Finding the biaxial strain in the (0001) plane that gives MgAl2C2 (P-3m1) a target volume per atom

For MgAl2C2 (P-3m1), we look for the biaxial strain in the (0001) plane giving a volume per atom of 11.49 Å³, accepting results within 0.03 Å³. The calculations use PBEsol in CP2K 2026.2. Calculations can be carried out only at -1.2, 0, +1.2 and +2.4 %, so any answer is restricted to these settings.

At +2.4 %, the initial run yields 11.93 Å³.

At this point the result is too high. It is known that stretching a crystal usually gives it more volume, so the search moves to 0 %, obtaining 11.49 Å³.

As this falls within the tolerance, the search is complete after two runs.